Screening of crystals that contain scandium by band gap

A crystal with a band gap of 1.977 eV, to within 0.200 eV, is to be found among 14 crystals that contain scandium. Each candidate is calculated in turn with TPSS in Quantum ESPRESSO. The structures used here were obtained beforehand by relaxation with PBEsol.

For all candidates, the mean atomic mass is known beforehand. The values are listed below.

| candidate | structure | mean atomic mass (u) |
|---|---|---|
| La3ScO6 | R3 | 55.8 |
| ScAl3N4 | P3m1 | 22.7 |
| CuScO2 | P-6m2 | 35.1 |
| Sc2O3 | C2/m | 27.6 |
| YScP2O8 | I-4m2 | 27.0 |
| Sc2O3 | R-3 | 27.6 |
| Sc2O3 | R-3c | 27.6 |
| Sc2O3 | R3m | 27.6 |
| Sc3Co2Si3 | Cmcm | 42.1 |
| SrSc2TiO6 | P4/mmm | 32.1 |
| YScAl2O6 | P4/mmm | 28.4 |
| YSc4AlN6 | Pm | 31.6 |
| SrSc2ZrO6 | P4/mmm | 36.5 |
| ScPO4 | I4_1/amd | 23.3 |

In the earlier results for crystals that contain scandium, the band gap was mostly smaller for crystals whose mean atomic mass is higher. This trend guided the order in which candidates were examined.

First, Sc2O3 (R-3) is calculated, giving a band gap of 4.423 eV. Since the value is too high, a candidate with a higher mean atomic mass is chosen. SrSc2ZrO6 (36.5 u) gives 1.524 eV. The straight line through the two latest results indicates a mean atomic mass of about 35.1 u. Among those left, CuScO2, at 35.1 u, is nearest. It yields 0.000 eV. With CuScO2, the search moves away from the target, contrary to the rule of thumb. The mean atomic mass is therefore not decisive on its own. The search is continued. Since the value is too low, a candidate with a lower mean atomic mass is chosen. YScAl2O6 (28.4 u) gives 2.018 eV. The target of 1.977 eV is matched within the tolerance by this crystal, and the search was closed after four runs.